To find which of 14 crystals that contain hafnium came to a density of 9.0 g/cm³, within 0.3 g/cm³, candidates were calculated singly in SevenNet with SevenNet-0. The following table gives the known mean atomic mass of each candidate.

```
candidate	structure	mean atomic mass (u)
ZrHfW3Mo	R3m	152.86
EuHfAgWO6	F-43m	71.82
Hf2Ti3NbN6	Cm	56.46
HfSiO4	R-3m	45.10
Hf2Ta3WC6	Cm	96.31
HfSnO4	P-4m2	60.20
BaSrHfTiO6	Pmmm	54.73
Li7HfO6	R3	23.08
HfTiN	Cmmm	80.12
HfCo2PdSi4	Pm	64.39
HfTaW	Imma	181.09
Hf3CoRu2B3	Amm2	92.11
HfVSi4	Amm2	56.96
Hf2GeSnO8	Pmmn	56.36
```

For crystals that contain hafnium, earlier results indicated that the density was mostly higher where the mean atomic mass was higher. This rule guided the search. The search began with HfTiN, which gave 9.5 g/cm³. To bring the value down, EuHfAgWO6 was calculated next, its mean atomic mass being 71.82 u and thus lower. The result was 8.9 g/cm³. As this crystal met the target of 9.0 g/cm³, it was taken as the result of the search.